At which biaxial strain in the (010) plane does the in-plane stress of WMo (Cmmm) reach 3.363 GPa, within 0.700 GPa? Calculations with PBE in VASP 6.6.1 answer this. Only the values -1.5, -0.75, +0.75 and +1.5 % can be sampled in the calculations.

The starting point is -1.5 %. It gives -7.586 GPa. The value so far is too low. We know that more stretching needs more tensile stress. The next run therefore used +0.75 %. It gave 3.385 GPa.

This result lies close enough to the target of 3.363 GPa. The search stops after two runs. The runs, interpolated, place an exact 3.363 GPa at about +0.745 %.